# Target in-plane stress for YV2BiO8 (I-4m2): search over biaxial strain in the (110) plane

The aim is to find the biaxial strain in the (110) plane at which YV2BiO8 (I-4m2) has an in-plane stress of -1.513 GPa, to within 0.300 GPa. Calculations use CHGNet 0.3.0 in the chgnet package. Runs are possible only at -3, -1.5, +1.5 and +3 %, so the answer is limited to these settings.

At -3 %, the first result is -3.329 GPa. Setting +1.5 % is tried next and gives 1.655 GPa. The choice follows from the last result being too low, since more stretching needs more tensile stress. From the last two runs, a linear estimate gives -1.4 %. At -1.5 %, the closest available setting, the result is -1.610 GPa. With this, the target is met and the search is complete.